Goal: a formation energy of −0.4544 eV/atom, within 0.0200 eV/atom. Candidates: 12 crystals that contain selenium. Method: PET-MAD-S 1.6+D3(BJ) in UPET, one candidate per run.

We already have the volume per atom of each candidate from earlier calculations. They are listed below.

```
candidate   structure  volume per atom (Å³)
WMoSe4          P-6m2                 20.76
WSeS               Cm                 19.38
In2SeS         P6_3mc                 27.84
TiPt2Se4S2         Cm                 20.83
AlGaSe3           R3c                 20.68
SbAsTe2Se         R3m                 28.69
Al2SeS          P-6m2                 23.41
Pt2SnSe4S2         C2                 22.39
ZrHf3Se2S6         Pm                 23.16
AlAuSeS            Cc                 22.27
Bi4Se3SI4          Pm                 32.55
Ga6Te4SeS          Cm                 28.61
```

Among crystals that contain selenium, earlier results link volume per atom and formation energy. A larger volume per atom mostly means a higher formation energy. We pick candidates on that basis. Start with SbAsTe2Se. The result is −0.1273 eV/atom. Too high. Next is Al2SeS, whose volume per atom is smaller (23.41 Å³). The result is −0.9256 eV/atom. Linear estimate for the volume per atom: about 26.53 Å³. Nearest remaining candidate: In2SeS, with 27.84 Å³. Result: −0.7109 eV/atom. Below the target. The next candidate, Ga6Te4SeS, has a larger volume per atom of 28.61 Å³. It gives −0.5179 eV/atom. Step back over the results. The rule and the values so far bound the volume per atom from 28.61 Å³ to 28.69 Å³. No untried candidate fits inside these bounds. Best value reached: −0.5179 eV/atom, for Ga6Te4SeS. Runs made in total: four runs.